The biaxial strain in its plane is sought at which In6TeSe3S2 (single layer) has an electron affinity of 4.88 eV within 0.02 eV. Each run is an LDA calculation in PySCF 2.15.1. The crystal structures were relaxed beforehand with PBE. The choice of setting is restricted to -1.2, 0, +1.2 and +2.4 %.

Starting at 0 % gives 4.72 eV. This is too low, and one run does not show which way to go, so a second run follows at +2.4 %. It gives 5.01 eV. The last two runs, joined by a straight line, reach the target at about +1.3 %. The run at +1.2 %, the nearest setting, yields 4.87 eV. The result is within the tolerance, so the search stops here, after three runs.